Here we search for the biaxial strain in the (0001) plane that gives SrHfO3 (R-3) a minimum direct gap of 4.99 eV, within 0.02 eV. Each run is a calculation with r2SCAN in the unnamed plane-wave code. One practical point before we go on: calculations can be done only at -1, 0, +1 and +2 %.

We start at 0 % and get 5.27 eV. The result is too high, but a single run does not show which way to move. A second run at -1 % gives 5.38 eV. With a straight line through the two latest results, we expect the target near +2.5 %. The nearest setting we have is +2 %, and there we get 4.99 eV. This result is within the tolerance, and we are done after three runs.

Below you will find all of the runs above, listed in the order in which they were done.

| strain (%) | minimum direct gap (eV) |
|---|---|
| 0 | 5.27 |
| -1 | 5.38 |
| 2 | 4.99 |